Which of 9 crystals that contain hafnium has an effective electron mass of 0.306 mₑ, within 0.020 mₑ? To find out, the effective electron mass is calculated with AM05 in SIESTA 5.4.2, one candidate at a time. Each candidate's band gap has been calculated before. The values are as follows.

\begin{tabular}{lrr}
\hline
candidate & structure & band gap (eV) \\
\hline
ZrHfSiGeO8 & I-4 & 4.129 \\
HfGeO4 & P-42\_1m & 2.165 \\
MgHfTiPbO6 & F-43m & 1.862 \\
HfSnPb2O6 & I4mm & 2.394 \\
HfSiO4 & Cmmm & 1.704 \\
ZrHfO4 & P-4m2 & 4.162 \\
Hf2SiGe3N8 & Pm & 1.863 \\
ZrHfSiGeO8 & Pmmm & 1.287 \\
Hf2In2O7 & C2/m & 2.632 \\
\hline
\end{tabular}

A pattern from earlier results for crystals that contain hafnium helps here: those whose band gap is larger mostly have an effective electron mass that is larger. The search starts with ZrHfO4, whose effective electron mass turns out to be 0.809 mₑ. That is too high, so the next candidate should have a smaller band gap: Hf2In2O7, at 2.632 eV. It gives 0.481 mₑ. A linear estimate from the last two results points to a band gap near 1.816 eV. The closest remaining candidate is MgHfTiPbO6, with 1.862 eV, and its result is 0.463 mₑ. The result is too high. Aiming lower, we pick a candidate with a smaller band gap, namely ZrHfSiGeO8 (Pmmm) with 1.287 eV, and obtain 0.311 mₑ. This crystal meets the target, and the search stops here.